### Si2Ge3Sn (I-4m2): biaxial strain in the (001) plane needed for a given volume per atom

The biaxial strain in the (001) plane is sought at which the volume per atom of Si2Ge3Sn (I-4m2) comes to 23.147 Å³, to within 0.040 Å³. Runs use LDA with GPAW 26.7.0. Calculations are available only at -1.5, -0.75, 0, +0.75 and +1.5 %.

The first run, at 0 %, gives 22.973 Å³. The last result is too low. As stretching a crystal usually gives it more volume, the next candidate is +1.5 %, whose run gives 23.368 Å³. The last two results, joined by a straight line, point to about +0.66 %. At +0.75 %, the nearest setting, the result is 23.173 Å³. This is within the tolerance of the target, and the search ends after three runs.